Goal: a band gap of 0.98 eV (within 0.01 eV) for AlInCu2O4 (Imm2), reached by changing the biaxial strain in the (100) plane. Calculations were done with PBE in VASP. Calculations could be set up at -1, -0.5, 0, +0.5 and +1 % and at no other settings.

We started at −0.5 %, which gave 0.93 eV.

Too low. With only one point the direction was unclear, so we ran a second calculation at −1 %, which gave 0.98 eV. This was close enough to 0.98 eV, which ended the search after two runs.